## Finding the share of Sc replaced by Hf that gives Sc2AlGa (Cmmm) the wanted lattice parameter a

We're searching for the share of Sc replaced by Hf that gives Sc2AlGa (Cmmm) a lattice parameter a of 6.1009 Å, plus or minus 0.0100 Å, by running PBE in GPAW 26.7.0 at several settings. Runs exist for 0, 25, 50, 75 and 100 %. Those are the only settings we can pick from.

So first we try 0 %. That gives 6.3157 Å. So the opening run was at the edge of the range, and it gave too high a value. There is no room to go further out, which means every remaining candidate is on one side. We take 50 % next and get 6.1266 Å.

We moved in the right direction but fell short, so the next run is further on, at 100 %, giving 6.0346 Å. A linear estimate from the last two points puts the target near 64 %. So we go to 75 %, the closest available setting, and get 6.0592 Å. The search stops with no setting found. The two neighbours 50 % and 75 % bracket the target, 6.1009 Å, but both results are outside the tolerance. We report 50 % as the closest, at 6.1266 Å, and note that a straight line between the two results reaches the target at about 60 %.